Consider SnTeSe (P3m1). Calculations with PBE+D3(BJ) in VASP are used to find the biaxial strain in the (0001) plane at which its mean nearest-neighbour distance equals 2.921 Å, to within 0.003 Å. Runs are available only at -2, -1, 0, +1 and +2 %, and no intermediate settings may be used.

Starting at 0 %, we find 2.899 Å. At this stage the value is too low. It is known that stretching a crystal usually moves its atoms apart, and so the setting +1 % should bring the value closer to the target. The run gives 2.911 Å. A linear estimate from the last two points puts the target at roughly +1.8 %, so the next run is at +2 %, the nearest setting we can use. It yields 2.921 Å. Since this is close enough to the target of 2.921 Å, no further runs are needed.